The task is to find which of 12 lead vacancies has a defect formation energy of 2.831 eV, within 0.100 eV. The defect formation energy is calculated for one candidate at a time, with PBE in GPAW. Earlier calculations supply the maximum shift of a host atom. The table gives it for every candidate.

| candidate | crystal structure | defect | max. shift of a host atom (Å) |
|---|---|---|---|
| Pb3Te2Se | P-3m1 | Pb vacancy (next to 3 Se and 3 Te), cell of 23 atoms | 0.210 |
| MgPb2SeS2 | Immm | Pb vacancy, cell of 29 atoms | 0.224 |
| Ti2SnPb3O9 | Pm | Pb vacancy (site 3 of 3), cell of 29 atoms | 0.566 |
| SiGe2Pb3 | P3m1 | Pb vacancy (next to 4 Ge), cell of 23 atoms | 3.146 |
| Si2Pb3C3 | – | Pb vacancy (next to 3 C), sheet, cell of 31 atoms | 0.384 |
| Sr2GaIn2Pb | P3m1 | Pb vacancy, cell of 23 atoms | 0.657 |
| Si3GePb3C5 | P3m1 | Pb vacancy (site 1 of 3), cell of 35 atoms | 0.158 |
| SnPbTeSe | R3m | Pb vacancy, cell of 27 atoms | 0.224 |
| Sn2Pb3SeS4 | Cm | Pb vacancy (site 2 of 3), cell of 29 atoms | 0.287 |
| GePb3C2 | P3m1 | Pb vacancy (next to 3 C), cell of 23 atoms | 0.523 |
| BaPbSeS | R3m | Pb vacancy, cell of 27 atoms | 0.277 |
| Ge7Pb | P3m1 | Pb vacancy, cell of 31 atoms | 0.785 |

Earlier results for lead vacancies show a trend. Those with a larger maximum shift of a host atom mostly have a lower defect formation energy. This guides the choice. The rule applies only to lead vacancies.

The first candidate is the Pb vacancy in Ge7Pb. Its defect formation energy comes out at 1.420 eV. The result is below the target. So a crystal with a smaller maximum shift of a host atom comes next: the Pb vacancy in Si3GePb3C5, at 0.158 Å. It yields 4.102 eV. The last two results suggest, on a straight line, a maximum shift of a host atom of about 0.455 Å. The nearest candidate still open is the Pb vacancy in GePb3C2 (0.523 Å). Its result is 2.852 eV. That is the crystal looked for. No further candidates are needed.